# Pressure required for a target volume per atom in SrPbAsI (Pmm2)

The aim is to find the pressure at which the volume per atom of SrPbAsI (Pmm2) reaches 42.9 Å³, within 0.2 Å³. This is determined from PET-OMAD-S calculations in UPET 0.3.1. Only the following settings can be computed: 0, 0.5, 1, 1.5 and 2 GPa.

The first run, at 0 GPa, gives 45.3 Å³.

The next run uses 0.5 GPa and gives 43.9 Å³. It was chosen because the value so far is too high and pressure lowers the volume per atom.

The linear estimate from the last two runs is about 0.86 GPa. The closest setting that can be run is 1 GPa, and it gives 42.8 Å³.

With this result the target of 42.9 Å³ is met within the tolerance, after three runs in total.